Using MS2 in VASP, we calculate the degree of spin polarisation near the Fermi level of 13 crystals of space group P4/mmm one after another until one reaches 100.17 % within 3.00 %. The structures come from a prior relaxation with PBEsol.

For every candidate, the mean atomic mass is already known and appears in the following table.

```
candidate,mean atomic mass (u)
La2VCuO6,48.83
La2VNiO6,48.34
La2ScFeO6,47.46
Ba2TaFeO6,60.74
MnGa2Co,63.33
Fe5Co3Pt2,84.62
Ba2TaRuO6,65.27
FeNiPt2,126.17
MnFePd6,93.66
Ba2NbVO6,51.45
Fe6CoPt,73.64
Nd2HgSnO6,70.38
Fe5Co4Pd,62.14
```

The choice follows a trend from earlier results for crystals of space group P4/mmm: those with a higher mean atomic mass mostly show a lower degree of spin polarisation near the Fermi level.

For La2VCuO6, the first candidate, we obtain a degree of spin polarisation near the Fermi level of 68.55 %. The value falls short of the target, and we choose La2ScFeO6, whose mean atomic mass is lower at 47.46 u. It gives 99.94 %. This crystal is the one sought, and the search ends.